## Control of the lattice parameter a of WPb3O6 (Fm-3m) through the pressure

We sought the pressure at which the lattice parameter a of WPb3O6 (Fm-3m) reaches 8.479 Å, within 0.006 Å. The lattice parameter a was calculated with r2SCAN in VASP. Only 0, 1.5, 3 and 6 GPa are available as settings for the runs.

At 0 GPa, the result is 8.607 Å.

The current result is too high. Because pressure usually shortens the lattice parameters, the search moved to 3 GPa, which gave 8.540 Å.

The linear estimate is 5.7 GPa. The nearest setting we can use is 6 GPa. It gives 8.479 Å.

The result is close enough to 8.479 Å, so no further runs were needed.